Using PBEsol in Quantum ESPRESSO, we went through 11 crystals of space group P2_1/c one candidate at a time, looking for one with a minimum direct gap of 3.62 eV, within 0.10 eV.

The following table collects the mean nearest-neighbour distance for each candidate, as obtained in earlier calculations.

```json
[
  {"candidate": "OsP4", "mean nearest-neighbour distance (Å)": 2.213},
  {"candidate": "La2CdSnO6", "mean nearest-neighbour distance (Å)": 2.145},
  {"candidate": "Y2Si2O7", "mean nearest-neighbour distance (Å)": 1.745},
  {"candidate": "KAuCl4", "mean nearest-neighbour distance (Å)": 2.438},
  {"candidate": "BaLa2HfO6", "mean nearest-neighbour distance (Å)": 2.185},
  {"candidate": "PtI2", "mean nearest-neighbour distance (Å)": 2.595},
  {"candidate": "ZrHfS4", "mean nearest-neighbour distance (Å)": 2.504},
  {"candidate": "RbAuCl4", "mean nearest-neighbour distance (Å)": 2.459},
  {"candidate": "CdP4", "mean nearest-neighbour distance (Å)": 2.270},
  {"candidate": "TiGeO4", "mean nearest-neighbour distance (Å)": 1.901},
  {"candidate": "NaAuCl4", "mean nearest-neighbour distance (Å)": 2.384}
]
```

Earlier results for crystals of space group P2_1/c show that those with a larger mean nearest-neighbour distance mostly have a smaller minimum direct gap, and we use this to guide the choice among them. First in line is La2CdSnO6. Its minimum direct gap is 1.27 eV. The result falls short of the target, which points to a smaller mean nearest-neighbour distance. We therefore take Y2Si2O7 (1.745 Å) and obtain 5.03 eV. A straight line through the last two results puts the target at a mean nearest-neighbour distance of about 1.895 Å. Of the candidates left, TiGeO4 comes nearest, with 1.901 Å, and it gives 1.48 eV. Our results, together with the rule that guided the search, narrow the mean nearest-neighbour distance of the wanted crystal to a window from 1.745 Å to 1.901 Å. No untried candidate lies in that window, so the search ends here after three runs. The closest result was 5.03 eV for Y2Si2O7.